Out of 15 crystals of 5 elements, one is sought whose band gap equals 1.70 eV within 0.10 eV. The band gap is computed candidate by candidate with PBE in VASP 6.6.1.

Earlier calculations give the mean nearest-neighbour distance of each candidate. The values are listed below.

| candidate | structure | mean nearest-neighbour distance (Å) |
|---|---|---|
| Zr3HfNb2C3N3 | P31m | 2.25 |
| Al2Ga2InSbAs4 | Cm | 2.52 |
| Mg3SnPb2Se3S3 | Cm | 2.77 |
| CsLiH4SO5 | Cm | 1.44 |
| Zr3Hf2TiC2N4 | Amm2 | 2.25 |
| KSrHfBiO6 | F-43m | 2.25 |
| MgZn3Si2Ge2N8 | P1 | 1.86 |
| TiNiPdPtSi4 | Pm | 2.43 |
| Al2GaInP2N2 | Pm | 2.10 |
| LaScTiSnO6 | F-43m | 2.14 |
| ScAl2Ga4InN8 | I-4m2 | 1.96 |
| K8Ag2Au2BiSb3 | Cm | 3.16 |
| CoNiPt6Si4Ge4 | Cm | 2.41 |
| YSc4Ga2InN8 | C222 | 2.22 |
| Zr4HfTaNbN7 | Cm | 2.24 |

Earlier results for crystals of 5 elements show that the mean nearest-neighbour distance and the band gap mostly move in opposite directions. This trend guides the choice of candidates.

For the first candidate, Zr3Hf2TiC2N4, the band gap is 0.00 eV. The result is below the target. Moving to a smaller mean nearest-neighbour distance leads to MgZn3Si2Ge2N8, whose mean nearest-neighbour distance is 1.86 Å. The calculation gives 2.72 eV. Drawing a straight line through the two latest results gives a mean nearest-neighbour distance of roughly 2.01 Å. Among those left, ScAl2Ga4InN8 lies nearest, at 1.96 Å. It yields 1.69 eV. With this result the sought crystal is found. The search is complete.